At which pressure does the volume per atom of TiRuBi2O6 (C2/m) reach 12.48 Å³, to within 0.06 Å³? Calculations with PET-OMat-S in UPET 0.3.1 are used to find out. Runs are possible at 0, 4, 8, 12 and 16 GPa and at no other settings.

Starting at 0 GPa, we obtain 12.85 Å³. The current value is too high. It is known that pressure lowers the volume per atom, so the appropriate next step is 4 GPa, for which the value is 12.47 Å³. The result falls within the tolerance, so no further runs are needed. In all, two runs were made.